The task is to find, among 8 crystals of space group P6_322, one with a lattice parameter a of 4.9900 Å ± 0.0200 Å. Candidates are calculated one by one with r2SCAN in GPAW.

The mean atomic mass of each candidate is already known:

| candidate | mean atomic mass (u) |
|---|---|
| NbCu5 | 68.4 |
| NbAl5 | 38.0 |
| Cu5Mo | 68.9 |
| TaCu5 | 83.1 |
| TaAl5 | 52.6 |
| Al5Mo | 38.5 |
| Al5W | 53.1 |
| Cu5W | 83.6 |

Earlier results for crystals of space group P6_322 show that a higher mean atomic mass mostly goes with a smaller lattice parameter a. This guides the choice among the candidates. The first calculation, for Cu5Mo, gives 4.4810 Å. The value is too low. So the next pick is NbAl5, whose mean atomic mass is lower, at 38.0 u. It gives 4.9780 Å. This is the crystal sought. The search took two runs.